This search looks for the pressure that gives SiC (wurtzite) a lattice parameter c of 4.9356 Å ± 0.0020 Å. The runs are made with Vashishta in LAMMPS 22 Jul 2025. Results can be obtained at 0, 1.5, 3 and 6 GPa only.

The first run, at 0 GPa, gives 4.9814 Å. So far the value is too high. It is known that pressure usually shortens the lattice parameters. This points to 1.5 GPa as the next setting. The result is 4.9697 Å. Joined by a straight line, the last two runs reach the target at about 5.9 GPa. So the next run is at 6 GPa, the nearest setting available. It gives 4.9369 Å. This is within the tolerance of the target. The search ends with three runs in total.